The question is which biaxial strain in the (001) plane brings the mean nearest-neighbour distance of BaSnO3 (cubic perovskite) to 2.1958 Å, with a tolerance of 0.0030 Å. It is answered with PBEsol calculations in VASP. No runs can be made at settings other than -3, -2, -1 and 0 %.

Starting at 0 %, the result is 2.2332 Å. The last result is too high. Given that stretching a crystal usually moves its atoms apart, the search moves to −2 %. This setting yields 2.2021 Å.

The change was in the right direction but too small. A run further on, at −3 %, gives 2.1868 Å. The target of 2.1958 Å lies between the results for the neighbouring settings −3 % and −2 %. Neither result is within the tolerance, so the search ends without a match. The closest is −2 % at 2.2021 Å, and linear interpolation places the target near −2.4 %.